Reaching a target shortest interatomic distance in Mg2Sn (Fm-3m) by varying the biaxial strain in the plane normal to [001]

The task is to find the biaxial strain in the plane normal to [001] that brings the shortest interatomic distance of Mg2Sn (Fm-3m) to 2.875 Å, within 0.002 Å. Each run is an LDA calculation in the unnamed code. Only the settings -2, -1.5, -1, -0.5, 0, +1.5, +2.5 and +3 % are open to us.

First run: at 0 %, the result is 2.886 Å.

So far the value is too high. We know that stretching a crystal usually moves its atoms apart. The search therefore moves to -0.5 %. The result is 2.880 Å.

A straight line through the last two runs reaches the target at about -0.92 %. The nearest available setting is -1 %. It gives 2.874 Å.

That result is close enough to the target of 2.875 Å. The search stops here.